The aim is to find, among 11 crystals of space group R-3, one with a transverse speed of sound of 2.4 km/s to within 0.1 km/s. Each candidate is calculated in turn with PET-OMat-S in UPET.

The mean atomic masses of the candidates, known in advance, are:

| candidate | mean atomic mass (u) |
|---|---|
| Ag2WSnO6 | 61 |
| CaPtB2O6 | 35 |
| Ni3PtAs8 | 81 |
| NiWF6 | 45 |
| MgRuO3 | 35 |
| RbAlC2O6 | 23 |
| ZrV6N7 | 35 |
| MnCoC2O6 | 23 |
| KAlC2O6 | 19 |
| CsAlC2O6 | 28 |
| MgTiSe3 | 62 |

In earlier results for crystals of space group R-3, the mean atomic mass and the transverse speed of sound mostly moved in opposite directions, with a higher mean atomic mass matching a lower transverse speed of sound. This informs which candidate comes next.

Starting with KAlC2O6, we obtain 3.8 km/s.

This is too high, so the next candidate has a higher mean atomic mass: MgTiSe3, with 62 u. It gives 2.3 km/s.

The result is close enough to 2.4 km/s, and this crystal completes the search.